The question was at which biaxial strain in the (110) plane InF3 (ReO3 type) would have a volume per atom of 17.40 Å³, to within 0.03 Å³. Calculations with LDA in CP2K were used to answer it. We were able to run the calculations at -3, -2, -1 and 0 % and at no other settings.

The first setting tried was −2 %, and the result was 17.04 Å³.

At this point the value was too low. From physics, stretching a crystal usually gives it more volume. Following this, 0 % was run next and gave 17.40 Å³.

The result was within the tolerance, and the search ended here after two runs.